The exercise asked which of 12 crystals of four elements had a bulk modulus of 34.2 GPa, within 2.0 GPa. The bulk modulus was calculated with PBE+D3(BJ) in VASP 6.6.1, one candidate at a time.

Each candidate's volume per atom had been calculated earlier. The values were as follows.

```
candidate         volume per atom (Å³)
GaTlSeS (P3m1)                  26.026
SbAsI3Cl3 (P3)                  34.562
ScNbP2Cl2 (Pm)                  18.083
ZrHfI4Cl4 (P2)                  34.294
W2Mo2TeS7 (P3m1)                18.094
ZrHfP2Cl2 (Pm)                  22.770
In4Te2SeS (Cm)                  31.535
Ti2IBrN2 (Pmm2)                 19.244
ZrTiN2Cl2 (Pmm2)                18.041
Hf2TeSeS2 (P3m1)                23.938
CaMgH4O4 (C2/m)                  9.268
HfTiSe3S (P3m1)                 21.774
```

The choice was guided by earlier results for crystals of four elements: among them, a larger volume per atom mostly came with a lower bulk modulus. Starting with In4Te2SeS, we found a bulk modulus of 24.8 GPa. Since the value was below the target, the search moved to a smaller volume per atom with GaTlSeS, at 26.026 Å³, which gave 29.5 GPa. Treating the last two results as lying on a straight line suggested a volume per atom of about 20.517 Å³, so HfTiSe3S, with 21.774 Å³, was calculated next, yielding 38.2 GPa. A straight line through the last two results put the target at a volume per atom of about 23.729 Å³. Of the remaining candidates, Hf2TeSeS2 came nearest, at 23.938 Å³, and gave 35.0 GPa. This crystal fell within the tolerance, so the search was complete after four runs.